This section looks for a crystal among 10 crystals of space group Cm whose band gap is 1.7 eV, give or take 0.1 eV. Candidates are calculated one by one with HSE06@PBE in GPAW 26.7.0. Before these calculations, all structures were relaxed with PBE.

Below we list the mean atomic mass, which is already available for all candidates.

```
candidate   mean atomic mass (u)
GaInO3                     46.51
GaIn3P4                    67.26
Ga4SbAs4P                  73.13
RbKAu6S4                  119.55
Al4GaAsP4                  37.65
YAlGa4N6                   39.90
Y4S5O                      53.19
Zn2CdSe2S                  72.20
Mg2Zn2CdO5                 37.18
Ge3TeSeS                   76.09
```

Among crystals of space group Cm, earlier results indicate that the mean atomic mass and the band gap tend to move in opposite directions. This is used to guide the choice.

1. The search opens with Zn2CdSe2S, and its band gap is 1.9 eV.
2. Too high, so a higher mean atomic mass is called for. The next choice is Ge3TeSeS, at 76.09 u, and it yields 0.2 eV.
3. Since the result is below the target, the next candidate should have a lower mean atomic mass. We pick Ga4SbAs4P (73.13 u), which gives 0.6 eV.

No untried candidate has a mean atomic mass between 72.20 u and 73.13 u, which is where the results so far and the search rule place the wanted crystal. The search therefore ends here without a hit, with Zn2CdSe2S closest at 1.9 eV.